For WS2 (P6_3/mmc), the band gap depends on the number of layers. Runs with HSE06@PBE in GPAW are used to find where it equals 1.76 eV, within 0.04 eV. The structures used here come from an earlier relaxation with r2SCAN+rVV10. The settings open to calculation are 1, 2, 3 and 5 layers.

The search starts at 1 layer, where the value is 2.35 eV. The opening run sat at one end of the range of settings. Its value is too high. This leaves only the settings on one side. The search continues with 2 layers, which yields 2.00 eV. The value moved toward the target without reaching it. We therefore go on to 3 layers, which yields 1.78 eV. This meets the target of 1.76 eV within the tolerance. The search stops after three runs.